Search over pressure for the lattice parameter c of Si3Ge2Sn3C4 (P3m1)

Search over pressure for Si3Ge2Sn3C4 (P3m1). Target lattice parameter c: 19.290 Å ± 0.050 Å. Method PET-MAD-S 1.6, program UPET 0.3.1. Runs are possible only at 0, 5, 10 and 20 GPa.

At 0 GPa the result is 20.255 Å. Current result: too high. Because pressure usually shortens the lattice parameters, 5 GPa is the setting to try next. The run gives 19.926 Å. Straight-line estimate: 14.7 GPa. Next run at 10 GPa, the nearest available, returns 19.670 Å. The last two runs put the target at about 17.4 GPa on a straight line. The closest setting, 20 GPa, gives 19.303 Å. Done: 19.303 Å at 20 GPa. Four runs in all.